Using r2SCAN in VASP, I compute the longitudinal speed of sound of one candidate after another among 8 crystals of space group P312 until one is at 5.291 km/s to within 0.060 km/s.

Known beforehand for all candidates: the mean atomic mass, as follows.

```
candidate	mean atomic mass (u)
TaAl10W	52.88
TaPbAsO6	62.12
Ta6CN2	125.08
Al10WMo	45.80
GaBiTeO6	55.81
GaWBiO6	62.06
GaBiSeO6	50.41
GaBiSO6	45.20
```

Previous results for crystals of space group P312 link a higher mean atomic mass with a lower longitudinal speed of sound in most cases, and I choose the next candidate with that in mind.

I started with GaBiSeO6 and got 6.082 km/s. Too high. I moved to TaPbAsO6, whose mean atomic mass is higher (62.12 u), and got 4.937 km/s. The last two results point, along a straight line, to a mean atomic mass near 58.50 u. I ran GaBiTeO6, whose mean atomic mass is 55.81 u, and got 5.813 km/s. A straight line through the last two results puts the target at a mean atomic mass of about 59.57 u. Among those left, GaWBiO6 comes nearest (62.06 u), and it gives 5.436 km/s. Stopping the search. By the guiding rule and what I have computed, the mean atomic mass of the crystal I am after should sit between 62.06 u and 62.12 u. None of the remaining candidates lies there. Closest so far: GaWBiO6, at 5.436 km/s.